PbTiO3 (P4mm): finding the biaxial strain in the (100) plane that gives the wanted volume per atom

For PbTiO3 (P4mm), which biaxial strain in the (100) plane gives a volume per atom of 13.83 Å³? A result within 0.04 Å³ counts. We find out with PET-OMat-S in UPET 0.3.1. Keep the available settings in mind. They are -2.4, -1.2, 0, +1.2 and +2.4 %, and nothing in between.

The first run, at +2.4 %, gives 14.49 Å³. The last value was too high. Since stretching a crystal usually gives it more volume, the right move is toward +1.2 %. The result there is 14.26 Å³. A straight line through the last two runs reaches the target at about −1.0 %. The nearest available setting is −1.2 %. It gives 13.83 Å³. This is close enough to the target of 13.83 Å³, and we stop after three runs.